The search covers 13 crystals that contain selenium and looks for a density of 6.08 g/cm³, allowing 0.10 g/cm³. Candidates are calculated singly with PET-MAD-S 1.6, using UPET. The table below gives the mean atomic mass of each candidate, which is available before the search begins.

```
candidate          mean atomic mass (u)
Al6Se7 (P2_1/m)                   54.98
Sc2ZnSe4 (spinel)                 67.31
Hg8Te4Se3S (C2/m)                149.01
Zn2CdHgSe4 (Pmm2)                 94.96
Mg2Cd2HgSe5 (R3m)                 86.89
ZnSnSe2 (R-3m)                    85.51
Hg5Se2S3 (R3m)                   125.71
Cd6Te2SeS3 (P3m1)                 92.07
BaSeO3 (P2_1/m)                   52.86
CsLaTeSe (Pmm2)                  119.60
Zn3SeS2 (Cm)                      56.54
HgAl2Se4 (I-4)                    81.49
Cd8Se3S5 (Pm)                     81.03
```

Among crystals that contain selenium, earlier results show that those with a higher mean atomic mass mostly have a higher density. This guides the choice of the next candidate.

The first calculation, for Mg2Cd2HgSe5, yields 5.15 g/cm³. With the last result too low, Zn2CdHgSe4 is chosen next for its higher mean atomic mass of 94.96 u. Its calculation gives 6.11 g/cm³. This crystal satisfies the target within the tolerance, which ends the search after two runs.